## Looking through crystals of space group Pmm2 that contain phosphorus for a set band gap

The task is to find, among 10 crystals of space group Pmm2 that contain phosphorus, one with a band gap of 1.38 eV, give or take 0.08 eV. Each candidate is calculated in turn with TASK in VASP. These calculations start from structures relaxed with r2SCAN. For every candidate, the mean atomic mass is already known:

| candidate | mean atomic mass (u) |
|---|---|
| GaIn5SbP5 | 77 |
| Al3InAsP3 | 45 |
| GaBAsP | 47 |
| Al3BAsP3 | 32 |
| AlGa3Bi3P | 112 |
| GaIn5BiP5 | 84 |
| Al3GaAsP3 | 40 |
| AlGa3Sb3P | 79 |
| AlGa3As3P | 61 |
| GaIn5AsP5 | 73 |

Past calculations on crystals of space group Pmm2 that contain phosphorus point to a trend. A higher mean atomic mass mostly comes with a smaller band gap. This guides the choice of candidates.

The first calculation is for AlGa3Sb3P. It yields 0.82 eV.

That is too low, so the next candidate should have a lower mean atomic mass. The choice is AlGa3As3P, whose mean atomic mass is 61 u. It gives 2.04 eV.

Drawing a straight line through the last two results suggests a mean atomic mass of about 71 u. Next is GaIn5AsP5, which comes nearest with 73 u. It returns 1.54 eV.

A straight line through the last two results puts the target at a mean atomic mass of about 77 u. Of the candidates left, GaIn5SbP5 comes nearest, at 77 u. It gives 1.02 eV.

Here the search comes to an end. The results and the guiding rule suggest that the mean atomic mass of the wanted crystal lies between 73 u and 77 u. Every untried candidate lies outside that range. The best result, 1.54 eV, belonged to GaIn5AsP5. That closes the search after four runs.